To locate the biaxial strain in the (0001) plane that brings the mean nearest-neighbour distance of GaAlAs2 (P3m1) to 2.4920 Å (tolerance 0.0009 Å), we carried out a series of CHGNet 0.3.0 calculations with the chgnet package. Calculations are available only at the following settings: 0, +1.2, +2.4 and +3.6 %.

An initial calculation at 0 % yields 2.4759 Å.

Because stretching a crystal usually moves its atoms apart, a value that is too low indicates on which side the target lies. The next run was therefore made at +2.4 % and yielded 2.4915 Å.

This lies within the tolerance of the target value, and the search therefore stops here.